For SiSn (Cm), we are looking for the biaxial strain in the (001) plane that gives a volume per atom of 26.73 Å³ within 0.05 Å³. Each run is an r2SCAN calculation in the unnamed code. We can carry out the calculations at -1.5, -0.75, 0, +0.75 and +1.5 %, and at no other settings.

We started at 0 % and got 26.89 Å³.

Our current value is too high, and stretching a crystal usually gives it more volume. That tells us which side to search, so the next setting was -0.75 %, giving 26.62 Å³. Settings -0.75 % and 0 % are neighbours, and the target of 26.73 Å³ lies between their results, but neither result is within the tolerance. The closest is -0.75 %, with 26.62 Å³. A straight line between the two results reaches 26.73 Å³ at about -0.44 %.